### Screening crystals of space group Fm-3m that contain oxygen for a target lattice parameter a

Calculations with PBEsol in VASP 6.6.1 are used to identify which of 14 crystals of space group Fm-3m that contain oxygen has a lattice parameter a of 8.1809 Å, within 0.0200 Å. The candidates are treated one at a time. The table below lists the candidates together with their mean atomic masses, which are already known.

```
candidate	mean atomic mass (u)
Sr2VInO6	43.7
CaMoPb2O6	64.6
Ba2ZnTeO6	56.4
Sr2CuWO6	51.9
SrEu2IrO6	68.0
Sr2GaSbO6	46.3
Ba2HfNbO6	64.2
Sr2NbInO6	47.9
Sr2TaInO6	56.7
Sr2MnWO6	51.0
Ba2FeTeO6	55.4
SrZrRu2O6	47.7
Fe2SnPbO6	53.4
SrCd2IrO6	60.1
```

Within crystals of space group Fm-3m that contain oxygen, earlier results show a larger lattice parameter a mostly accompanying a higher mean atomic mass, which guides the selection.

The search begins with Ba2ZnTeO6, which gives 8.1423 Å.

As the value falls short of the target, the next candidate is chosen with a higher mean atomic mass. This is Sr2TaInO6 (56.7 u), which yields 8.1667 Å.

This crystal is the one looked for, and no further candidates need to be examined.